The target was a volume per atom of 35.211 Å³ for InSb (zinc blende), within 0.200 Å³, reached by varying the pressure. The calculations used r2SCAN in VASP. Runs were possible only at 0, 2, 4 and 8 GPa.

The first run, at 2 GPa, gave 33.784 Å³.

The value so far was too low. Since pressure lowers the volume per atom, the next run used 0 GPa, which gave 35.212 Å³. The result fell inside the tolerance, so no further runs were made. The search took two runs.